This section finds the pressure giving ScAg (CsCl type) a density of 6.88 g/cm³, within 0.03 g/cm³, using PET-MAD-S 1.6 calculations in UPET. No runs are provided outside the set 0, 2.5, 5, 7.5 and 10 GPa.

A first calculation at 0 GPa gives 6.33 g/cm³.
5 GPa is chosen next. The value so far is too low, and pressure raises the density. The run with 5 GPa gives 6.70 g/cm³.
A linear estimate based on the last two runs gives 7.4 GPa. The closest available setting is 7.5 GPa. It yields 6.86 g/cm³.
This value meets the target within the tolerance, and the search is finished after three runs.